Using PBEsol in VASP 6.6.1, we search for the biaxial strain in the (001) plane at which the volume per atom of BaHgPb (C2/m) equals 32.17 Å³ to within 0.10 Å³. Here the choice is limited: a run can be performed at 0, +1.5, +3 and +4.5 %, and at no other setting.

We begin at 0 %, where the calculation yields 31.91 Å³.
To correct a value that is too low, we use the fact that stretching a crystal usually gives it more volume. It points to +1.5 % as the next setting, for which we find 32.60 Å³.
Between the neighbouring settings 0 % and +1.5 % the result passes through the target of 32.17 Å³, but neither of them lands within the tolerance. The best we can offer is 0 %, at 31.91 Å³. A straight line through the two results suggests that the target corresponds to roughly +0.6 %.